For Te (P3_121), what isotropic strain gives a width of the top valence band of 1.80 eV within 0.02 eV? Calculations with r2SCAN, done in the unnamed plane-wave code, will tell us. Keep in mind that the search is limited to the settings -0.82, 0, +2.5 and +2.82 %, because runs can only be carried out at these.

Our first calculation is at 0 %. The result is 2.26 eV. We are above the target. To learn which way to go, we need a second run, and at -0.82 % it gives 2.44 eV.

Drawing a straight line through the last two results, we expect the target near +2.10 %. We take the closest setting we can, +2.5 %, and get 1.80 eV. This meets the target within the tolerance, and the search stops here. All together, three runs were made.